This section locates, by r2SCAN+D3(BJ) calculations in GPAW, the biaxial strain in the (001) plane for which the effective hole mass of Mo4Se7S (Pm) equals 0.805 mₑ within 0.020 mₑ. Calculations are available only at -3, -1.5, 0, +1.5 and +3 %.

A first run at 0 % returns 0.901 mₑ. This is above the target, and a single run does not show which way to move, so a second run is made at -3 %. It gives 1.165 mₑ.

A straight line through the last two runs reaches the target at about +1.1 %. The nearest available setting, +1.5 %, gives 0.817 mₑ. The result meets the target of 0.805 mₑ within the tolerance, ending the search after three runs.

In order of execution, the runs are as follows.

```
strain (%),hole mass (mₑ)
0,0.901
-3,1.165
1.5,0.817
```